**Which pressure gives Ge3Sn4 (C2/m) the wanted volume per atom**

The target was a volume per atom of 24.1 Å³ for Ge3Sn4 (C2/m), within 0.2 Å³, reached by varying the pressure. The calculations used PBE in VASP. Runs were possible only at 0, 2, 4, 6 and 8 GPa.

The search started at 0 GPa, which gave 25.6 Å³. It is known that pressure lowers the volume per atom. Because the current value was too high, 2 GPa was chosen next. It gave 24.6 Å³. The value approached the target without reaching it, so 6 GPa was tried next. It returned 23.1 Å³. A linear estimate from the last two runs put the target near 3.3 GPa. The run at 4 GPa, the closest setting available, gave 23.8 Å³. The target, 24.1 Å³, was bracketed by 2 GPa and 4 GPa but not reached within the tolerance by either. Of the two, 4 GPa was closer and gave 23.8 Å³. On a straight line between the results, the target fell at about 3.2 GPa.